### Finding the biaxial strain in the (010) plane that gives Si11Ge5 (Pm) the wanted strain normal to the plane

So, for Si11Ge5 (Pm), we're looking for the biaxial strain in the (010) plane where the strain normal to the plane comes out at 0.7 %, within 0.1 %. Each run is a PET-OMAD-S calculation in UPET. The runs available to us cover -2, -1, +1 and +2 %, and nothing in between.

Starting with -2 %, the result is 1.4 %.

Here is the reasoning. The value is too high, and a crystal that is stretched in a plane usually gets thinner across it. Following that, we pick -1 % and get 0.7 %. That is within the tolerance, so we stop.